### Which strain along [010] under uniaxial stress gives ZrGeO4 (Cmmm) the volume per atom we want

So for ZrGeO4 (Cmmm), we're looking for the strain along [010] under uniaxial stress where the volume per atom comes out at 10.981 Å³, within 0.010 Å³. The runs are PET-MAD-S 1.6, done in UPET 0.3.1. The choices are -1, 0, +1 and +2 %. Those are the only settings we can run.

The first run is at 0 %, and it gives 11.078 Å³. Our value is too high. Because stretching a crystal usually gives it more volume, the next step is -1 %. It gives 10.983 Å³. Close enough to 10.981 Å³. We can stop.